# Crystals that contain antimony: search for a crystal with the required Young's modulus

Which of 13 crystals that contain antimony has a Young's modulus of 48.0 GPa, within 4.0 GPa? Candidates were calculated one at a time using MACE-MPA-0+D3(BJ) in MACE. From earlier calculations, the mean nearest-neighbour distance was available for every candidate:

```
candidate        structure  mean nearest-neighbour distance (Å)
BSb            zinc blende                                 2.28
In3Sb3Te2SeS6           Cm                                 2.68
Bi5SbTe8S               Cm                                 3.02
InBi4SbTe9              Cm                                 3.05
Al5SbAs4               R3m                                 2.47
Al2GaInSb4           P-42m                                 2.68
Zr4BiSb3O14           R-3m                                 2.16
Bi4Sb2Te9             C2/m                                 3.06
BiSb3Se6                Cm                                 2.83
Y2Bi3SbBr2O8          I4mm                                 2.36
AlGa4InSb6              Cm                                 2.66
AlSb           zinc blende                                 2.66
Al4Ga2Sb3AsP2           P1                                 2.43
```

The choice was guided by earlier results for crystals that contain antimony, among which a larger mean nearest-neighbour distance mostly went with a lower Young's modulus.

Run one was done for Zr4BiSb3O14 and gave 190.4 GPa. Too high. The next candidate, Bi4Sb2Te9, had a larger mean nearest-neighbour distance (3.06 Å) and gave 47.0 GPa. The requirement was met, and no further crystals were examined.